# Finding the biaxial strain in the (0001) plane at which Mg2Zn5CdSe8 (R3m) reaches a target mean nearest-neighbour distance

Using the chgnet package with CHGNet 0.3.0, runs at several settings were made to find the biaxial strain in the (0001) plane at which the mean nearest-neighbour distance of Mg2Zn5CdSe8 (R3m) is 2.5098 Å, within 0.0006 Å. Only the settings -3, -2, -1 and 0 % were available for the runs.

At 0 %, the first calculation gives 2.5118 Å.

It is known that stretching a crystal usually moves its atoms apart. As the current value was too high, this pointed towards −1 %, and that run returned 2.5095 Å.

This is close enough to the target of 2.5098 Å, so the search ended after two runs.